The target is a lattice parameter a of 25.972 Å ± 0.200 Å for Al3Ga2In3P8 (Cm). The required share of P replaced by N is found from PBEsol runs in VASP 6.6.1. Calculations are available only at 0, 12.5, 62.5, 87.5 and 100 %.

The first run, at 62.5 %, gives 23.182 Å.

Since the result is too low and a single run fixes no direction, 100 % is tried next and gives 21.497 Å.

The linear estimate is about 0 %. Its nearest available setting, 0 %, returns 25.986 Å.

This satisfies the tolerance, and the search is complete after three runs.

All runs described above are listed below in the order performed.

```
share replaced (%)   a (Å)
62.5                23.182
100                 21.497
0                   25.986
```